Which of 11 crystals that contain phosphorus has a band gap of 1.0 eV, within 0.2 eV? This is answered by calculating the band gap of one candidate at a time, with PBE in GPAW. The calculations use structures that had first been relaxed with LDA.

Below, the candidates are listed with their mean atomic mass, which did not need to be calculated for the search.

```
candidate        structure  mean atomic mass (u)
Os2P2NCl                Pc                  82.0
AlInAsP                 Pm                  61.9
MgBe2P2              P-3m1                  20.9
GaPO4               C222_1                  27.4
Al2Ga3P5                Cm                  41.8
Ga2SbP                 R3m                  73.0
AlIn4SbAsP3             Pm                  77.6
Cs2Zn2B2AsP3O16         P1                  32.4
TaWMoP3               P3m1                  92.3
Ga3PO7                 R3m                  32.0
Sr3P2O8               R-3m                  34.8
```

Within crystals that contain phosphorus, previous results show an opposite trend between the two properties: as the mean atomic mass increases, the band gap mostly decreases. The next candidate is chosen with this in mind. The search begins with Ga3PO7, which gives 3.8 eV. To bring the result down, the search picks a crystal with a higher mean atomic mass: AlInAsP (61.9 u). It gives 1.0 eV. The search stops here, since this crystal is the one that was looked for.